# Identifying a crystal with a given mean nearest-neighbour distance among crystals that contain silicon

Which of the 12 crystals that contain silicon has a mean nearest-neighbour distance of 1.746 Å, within 0.020 Å? To answer this, candidates were calculated one after another with AM05 in SIESTA 5.4.2. For each candidate the mean atomic mass is already available, and the values are listed below.

| candidate | structure | mean atomic mass (u) |
|---|---|---|
| MgSiAs2 | P3m1 | 51 |
| Si10Ge5Sn | P1 | 48 |
| Co3Ru2Si10 | R-3m | 44 |
| NiPtSi | half-Heusler | 94 |
| Mg2Zn2SiSnO8 | Imm2 | 32 |
| SiC | Cm | 20 |
| Co3NiSi4 | R3 | 43 |
| SiGe5Sn2 | Pm | 79 |
| VCoSi | half-Heusler | 46 |
| LiCu3Si2 | P-3m1 | 42 |
| Si14GePb | P-42m | 42 |
| OsSi | P2_13 | 109 |

Among crystals that contain silicon, earlier results show that a higher mean atomic mass generally goes with a larger mean nearest-neighbour distance. This trend guided the choice of candidates.

The search started with Mg2Zn2SiSnO8, yielding 1.889 Å. With the result above the target, the search moved to SiC, whose mean atomic mass is lower at 20 u, and obtained 1.748 Å. This crystal thus satisfies the target of 1.746 Å and concludes the search.